Target: a lattice parameter c of 4.308 Å for NiH2O2 (P-3m1), within 0.003 Å. The setting varied is pressure, and the lattice parameter c is calculated with LDA+U using GPAW. Only the following settings can be checked: 0, 0.5, 1 and 2 GPa.

Run 1 was made at 2 GPa and gave 4.266 Å. So far the value is too low, and pressure usually shortens the lattice parameters. On that basis 0.5 GPa is next. Outcome: 4.306 Å. The result meets the target (4.308 Å) within tolerance. Search complete.